## Tuning the estimated Vickers hardness of In4SbAsP2 (Pmm2) by share of In replaced by Al

Target: an estimated Vickers hardness of 4.5 GPa for In4SbAsP2 (Pmm2), within 0.1 GPa. Setting: share of In replaced by Al. Method: PBEsol in the unnamed plane-wave code. Calculations are available only at 25, 50, 75 and 100 %.

The first run, at 75 %, gives 5.4 GPa. The value lies above the target. A second run, at 25 %, gives 4.5 GPa and shows the direction. The tolerance is met, and the search ends here.